The aim is to locate the share of Nb replaced by Ta for which Nb4CN (P2_1/m) has a shear modulus of 104.74 GPa, accurate to 0.30 GPa, and UPET calculations at the PET-OMat-S level serve this purpose. Because runs can be performed only at 12.5, 62.5, 87.5 and 100 %, the discussion that follows is confined to these settings.

A calculation at 62.5 % provides the starting value of 99.97 GPa.

The result falls short of the target, but one run alone does not reveal which way to move, so a further calculation at 87.5 % follows and gives 104.59 GPa.

The result is therefore close enough to the target, and the search concluded after two runs.